Which of the point defects in crystals that contain iodine reaches a wanted maximum gap near the Fermi level

Using r2SCAN+rVV10 in the unnamed code, I calculate the maximum gap near the Fermi level of 10 point defects in crystals that contain iodine one at a time until one gives 1.8 eV within 0.1 eV. Earlier calculations provide the distance to the site's neighbours for each candidate, as follows.

| candidate | crystal structure | defect | mean distance to neighbours (Å) |
|---|---|---|---|
| Ga2SnI6 | R3 | In-doped, cell of 36 atoms | 3.1839 |
| ZrPI | – | 6.25% Te, sheet | 2.9651 |
| AgBiAsI | R3m | 25% S | 2.9966 |
| SbI3 | R-3 | Pb-doped, −0.5% biaxial strain in the (0001) plane, cell of 32 atoms | 3.1649 |
| NiIClO8 | R3 | N-doped, cell of 33 atoms | 1.4928 |
| TlI | Cmcm | Se-doped, cell of 24 atoms | 3.2681 |
| Ge3I5Br | P3m1 | 16.7% In | 3.0931 |
| ZnAg2I4 | Pmn2_1 | Fe-doped, cell of 28 atoms | 2.6269 |
| SnPb2I6 | P-3m1 | Te-doped, cell of 36 atoms | 3.1004 |
| PbI2 | P3m1 | Te-doped, cell of 36 atoms | 3.1101 |

My choice was guided by earlier results for point defects in crystals that contain iodine. In these, a larger distance to the site's neighbours mostly comes with a larger maximum gap near the Fermi level.

I start with Te-doped PbI2, whose maximum gap near the Fermi level comes out at 2.2 eV. Too high, so next comes ZrPI with 6.25% Te with a smaller distance to the site's neighbours of 2.9651 Å, giving 1.8 eV. It matches the target of 1.8 eV, so the search ends with this crystal.